Exercise: the biaxial strain in the (001) plane that gives GaBP2 (P-4m2) a chosen mean nearest-neighbour distance

At what biaxial strain in the (001) plane is the mean nearest-neighbour distance of GaBP2 (P-4m2) equal to 2.109 Å, within 0.002 Å? We answer with PET-MAD-S 1.6 runs in UPET 0.3.1. The available settings are limited to -3, -2, -1 and 0 %.

Run 1, at −3 %, gives 2.078 Å. Because stretching a crystal usually moves its atoms apart, a result that is too low calls for −2 % next. It gives 2.088 Å. By a straight line through the last two runs, the target lies at about +0.1 %. Running 0 %, the closest available, yields 2.110 Å. The result meets the target 2.109 Å within the tolerance, so no further run is needed.